**The band gap of crystals of four elements: a screening**

Which of 11 crystals of four elements has a band gap of 2.300 eV, within 0.200 eV? We calculate the band gap with PBEsol in ABINIT 10.8.3, one candidate at a time. The following table collects the formation energy of the candidates, as earlier calculations give it.

```
candidate           formation energy (eV/atom)
LuYSc2O6 (R3)                          -3.5885
Al6SbAs4P (P3m1)                       -0.3746
Sc4ZnCdO8 (F-43m)                      -2.9459
CdHgSeS (R3m)                          -0.3792
YSc4AlN6 (P4mm)                        -1.8286
SrNb2Pb3O9 (P-3m1)                     -2.1340
Y2GaInO6 (P-6m2)                       -2.7003
Rb2TeBrF6 (Fm-3m)                      -1.9995
ScGa2In3N6 (Cm)                        -0.4565
AlGaInN3 (Cm)                          -0.6834
LaYSc2O6 (R3)                          -3.4620
```

To choose among the candidates, the search uses what earlier results show for crystals of four elements, namely that a higher formation energy mostly comes with a smaller band gap.

The first candidate, AlGaInN3, gives 1.276 eV. The result lies below the target. We therefore turn to YSc4AlN6, whose formation energy of -1.8286 eV/atom is lower, and obtain 0.000 eV. The value for YSc4AlN6 moves the wrong way. Clearly the formation energy is not all that counts. Since the value is too low, we choose LuYSc2O6, with a lower formation energy of -3.5885 eV/atom. The calculation gives 4.332 eV. Joining the last two results by a straight line, we expect the target at a formation energy of about -2.7630 eV/atom. Y2GaInO6, at -2.7003 eV/atom, lies nearest and gives 2.292 eV. So the search ends here, with the crystal it looks for.